# Dependence of the mean nearest-neighbour distance of Hf2VN3 (P2/m) on biaxial strain in the (001) plane

At which biaxial strain in the (001) plane does Hf2VN3 (P2/m) attain a mean nearest-neighbour distance of 2.1373 Å, to within 0.0020 Å? This was determined from PBEsol calculations performed with VASP. Calculations are available only at the following settings: -2.4, -1.2, 0, +1.2 and +2.4 %.

The first setting, 0 %, gives a value of 2.1452 Å. Because stretching a crystal usually moves its atoms apart, a value that is too high indicates on which side the target lies. The next run was therefore made at -2.4 % and yielded 2.1276 Å.

A straight line through the last two runs reaches the target at about -1.1 %. The nearest available setting, -1.2 %, gives 2.1365 Å. This lies within the tolerance of the target value, and the search therefore stops here.